This search covers 16 single layers. It looks for an ionisation energy of 5.951 eV, within 0.100 eV. Each run is an HSE06 calculation in VASP 6.6.1 for a single candidate. Each crystal structure was first relaxed with rev-vdW-DF2. The present values were calculated afterwards.

The band gap of each candidate is known from earlier calculations. The values are listed below.

| candidate | band gap (eV) |
|---|---|
| WSe2 | 2.221 |
| HfSnS4 | 1.119 |
| SnO | 3.393 |
| CrCl3 | 4.026 |
| VBr3 | 2.500 |
| CoIrCl6 | 2.589 |
| ZnBi2Te4 | 0.969 |
| BP | 1.381 |
| GeSnS3 | 2.602 |
| CrPSe4 | 1.162 |
| CdBr2 | 4.515 |
| MnH2O2 | 1.931 |
| VTe2 | 0.637 |
| SnSb2Te4 | 0.819 |
| TiGeO3 | 2.879 |
| B3P2N | 1.528 |

The choice of candidates relies on earlier results for single layers. There, the ionisation energy mostly rises with the band gap. Those with a larger band gap mostly have a higher ionisation energy.

The search starts with VBr3. The calculated ionisation energy is 7.484 eV. The value lies above the target. So the next candidate should have a smaller band gap. CrPSe4 is chosen, at 1.162 eV. Its result is 6.008 eV. This crystal is the one sought. The search ends after two runs.